## Setting share of Sc replaced by La to reach a given density in Sc (hcp)

At which share of Sc replaced by La does Sc (hcp) have a density of 6.064 g/cm³, within 0.080 g/cm³? To be answered by r2SCAN calculations in the unnamed code. Runs are available only at 0, 12.5, 50, 87.5 and 100 %.

At 87.5 %: 5.881 g/cm³. To see which way to go from a value that is too low, run at 12.5 %. It gives 3.583 g/cm³. Wrong direction. Next at 100 %, on the other side: 6.070 g/cm³. That meets the tolerance. No further runs needed. Interpolation between the bracketing runs gives about 99.6 % for 6.064 g/cm³.